# Finding a crystal with a chosen transverse speed of sound among crystals that contain nickel

This section searches 9 crystals that contain nickel for a transverse speed of sound of 1.4 km/s within 0.1 km/s. Each candidate is calculated in turn with SevenNet-0 in SevenNet 0.13.0. Each candidate comes with a known mean atomic mass, collected in the table below.

<table>
<tr><th>candidate</th><th>structure</th><th>mean atomic mass (u)</th></tr>
<tr><td>CoNiW2</td><td>Pmmm</td><td>121</td></tr>
<tr><td>NiCu2Pt</td><td>P3m1</td><td>95</td></tr>
<tr><td>CoNiPd2</td><td>P-6m2</td><td>83</td></tr>
<tr><td>Al5Ni3CuRh</td><td>P4mm</td><td>48</td></tr>
<tr><td>NiPtSi</td><td>I-4m2</td><td>94</td></tr>
<tr><td>FeNi2Pt</td><td>R-3m</td><td>92</td></tr>
<tr><td>MgCd2NiO4</td><td>P3m1</td><td>46</td></tr>
<tr><td>NiPdSn2</td><td>P-3m1</td><td>101</td></tr>
<tr><td>ScNiSb</td><td>half-Heusler</td><td>75</td></tr>
</table>

Earlier results establish a rule that holds for crystals that contain nickel: as the mean atomic mass rises, the transverse speed of sound mostly falls. This rule steers the search.

The search starts at CoNiPd2, whose transverse speed of sound is 2.2 km/s. Since the result is too high, the next candidate has a higher mean atomic mass. We choose CoNiW2 (121 u) and obtain 1.5 km/s. With this value within the tolerance, the search has found its crystal after two runs.